Finding a target effective hole mass among crystals that contain silicon

We look for a crystal with an effective hole mass of 0.5 mₑ, allowing 0.1 mₑ, among 8 crystals that contain silicon. One candidate at a time is calculated with PBE in CP2K. Values of the minimum direct gap for all candidates, known from earlier calculations, are given here.

| candidate | structure | minimum direct gap (eV) |
|---|---|---|
| SiGe | P2_1/m | 0.7 |
| SiTeO4 | Cmmm | 1.1 |
| La2SiPbO6 | I4/m | 2.5 |
| Zr2TiSiO8 | Cmm2 | 2.1 |
| Si3GeSn2N8 | Pm | 2.0 |
| HfNiSi | half-Heusler | 1.2 |
| SiSn2CO8 | C2 | 2.5 |
| MgHfSi2O7 | C2 | 5.0 |

Earlier data on crystals that contain silicon show a tendency that helps here. Those with a larger minimum direct gap mostly also have a larger effective hole mass, and the next candidate is chosen accordingly. We begin with HfNiSi. Its effective hole mass comes out as 0.7 mₑ. That is too high, so the next candidate has a smaller minimum direct gap: SiTeO4, with 1.1 eV. It gives 0.5 mₑ. That is within the tolerance of the target, and this crystal is the one we wanted.